Task: find the pressure at which TaNbC2 (P-6m2) has a minimum optical phonon frequency of 175.5 cm⁻¹, give or take 0.5 cm⁻¹. Each run uses PET-OMAD-S in UPET 0.3.1. Only a fixed set of settings is allowed: 0, 5, 10 and 20 GPa.

We start at 0 GPa. The result is 173.6 cm⁻¹. Starting at an extreme setting gave a value that was too low. Only one direction is now open. The next run uses 5 GPa and returns 175.3 cm⁻¹. That is close enough to 175.5 cm⁻¹. The search stops after two runs.